**Finding the biaxial strain in the (001) plane that gives AuCl (I4_1/amd) a chosen volume per atom**

At what biaxial strain in the (001) plane does the volume per atom of AuCl (I4_1/amd) come to 25.309 Å³, within 0.070 Å³? To answer this, we carried out r2SCAN calculations with VASP. The setting can take only the values -1.5, 0, +1.5 and +3 %, and no other values were available for the calculations.

Starting at 0 %, we obtain 25.729 Å³.

At this point the value is too high. It is known that stretching a crystal usually gives it more volume. Following this, we chose -1.5 %, which gives 25.282 Å³. This is within the tolerance, so the search is complete.